The task is to determine the biaxial strain in the (0001) plane that brings the mean nearest-neighbour distance of Ga2InN3 (P6_3mc) to 1.9852 Å ± 0.0004 Å, by calculations with PBE in VASP. The accessible settings are limited to -1.5, -1, -0.5 and 0 %.

The first run, at 0 %, gives 1.9932 Å.

It is established that stretching a crystal usually moves its atoms apart. With the value so far too high, the search continues at -1 %. The result is 1.9877 Å.

A linear estimate from the last two results puts the target near -1.45 %. The closest setting available, -1.5 %, gives 1.9849 Å.

This meets the tolerance. The search is complete.